Target: a volume per atom of 10.108 Å³ for ScAlO3 (R32), within 0.020 Å³. To get there, the biaxial strain in the (11-20) plane is changed and each run is calculated in LAMMPS 22 Jul 2025 with rigid-ion Morse. We can set up runs at -1.5, -0.75, 0, +0.75 and +1.5 % and at no other setting.

First run at +1.5 %: 10.272 Å³.

Current value too high. As stretching a crystal usually gives it more volume, +0.75 % is the setting to try now. It gives 10.186 Å³.

On a linear estimate the target lies at about +0.07 %. The closest setting that can be run is 0 %: 10.100 Å³.

That is within the tolerance of the target, so the search stops here.